## Screening crystals of space group Pmn2_1 for a target minimum optical phonon frequency

The question is which of 13 crystals of space group Pmn2_1 reaches a minimum optical phonon frequency of 56 cm⁻¹, with a tolerance of 3 cm⁻¹. Candidates are calculated individually with PET-OMat-S in UPET. The bulk modulus of each candidate is known from earlier calculations and is listed below.

```
candidate,bulk modulus (GPa)
TiNiSiGe,132.0
In2SbAs,42.2
NiAg2Sn,97.7
CdGeB2C,89.5
NiPdB2,200.7
NiPdSn2,98.4
AlNiPdBi,103.1
TiMnSi2,148.2
TiCoGe2,133.2
CoPtSi2,181.9
Al2SbAs,57.0
Ga2SbAs,50.9
CrCo2ReP2,235.3
```

To steer the search, the trend from earlier results for crystals of space group Pmn2_1 is used. Where the bulk modulus is higher, the minimum optical phonon frequency is mostly higher as well.

The search starts with AlNiPdBi, which gives 63 cm⁻¹. To bring the value down, NiAg2Sn is calculated next, with a lower bulk modulus of 97.7 GPa. It yields 57 cm⁻¹. This crystal is the one that was looked for, and the search ends here.